Search for a target minimum direct gap among crystals of space group R3m

I look among 11 crystals of space group R3m for one with a minimum direct gap of 0.881 eV, to within 0.040 eV. Each candidate is calculated in turn with LDA in CP2K 2026.2.

For each candidate the volume per atom is already known from earlier calculations, as follows.

```
candidate,volume per atom (Å³)
BAsN2,11.848
Mg2Zn5O7,11.578
In4AsP3,25.561
AlInP2,22.342
Al3Ga4As7,22.261
SnTe,30.607
Cd5Se4S,26.887
Al3GaInP5,20.881
ZnCdTe2,30.365
Al3GaInN5,11.361
Al3GaInAs5,23.317
```

Among crystals of space group R3m, a larger volume per atom has mostly gone with a smaller minimum direct gap in earlier results, so I let the volume per atom guide my choice.

1. For ZnCdTe2, the first candidate, the minimum direct gap is 0.776 eV.
2. The result is too low. Next is Cd5Se4S, with a volume per atom of 26.887 Å³, which is smaller. It gives 0.393 eV.
3. Against the rule of thumb, Cd5Se4S takes me further from the target. The volume per atom alone does not decide it, and I go on. Since the value is too low, I pick Al3Ga4As7, whose volume per atom is smaller at 22.261 Å³. Result: 0.875 eV.

That is the one. I stop here.